Screening crystals of space group P-3m1 for a target minimum direct gap

Task: find which of 15 crystals of space group P-3m1 has a minimum direct gap of 1.70 eV, within 0.20 eV. The minimum direct gap is calculated for one candidate at a time, with PBE+D3 in CP2K.

The table lists the volume per atom for each candidate, from earlier calculations.

```
candidate    volume per atom (Å³)
Ca2NF                      15.889
Mg2ZnO3                     9.740
MgAl2C2                    11.342
Sn2Se3S                    25.964
MgB2C2                      7.380
K2Al2Sb2O7                 17.856
Ca2Li2Mg2O5                10.713
SrCd2As2                   25.663
GaInS2                     24.386
CaMg2Sb2                   28.508
Li2Mg2Pb2O5                12.196
Mg2CdN2                    13.045
Li2AuCl3                   18.303
In2SeS                     28.521
LuF3                       14.182
```

Earlier results for crystals of space group P-3m1 show that a larger volume per atom mostly goes with a smaller minimum direct gap. This guides the choice.

Start: SrCd2As2, with a minimum direct gap of 0.18 eV. Too low. We choose K2Al2Sb2O7, with a smaller volume per atom of 17.856 Å³. It gives 3.46 eV. A straight line through the last two results puts the target at a volume per atom of about 22.045 Å³. Of those left, GaInS2 comes nearest (24.386 Å³). It gives 0.91 eV. Too low. Next is a crystal with a smaller volume per atom: Li2AuCl3, at 18.303 Å³. It gives 1.82 eV. The target was 1.70 eV. This crystal meets it, so the search stops.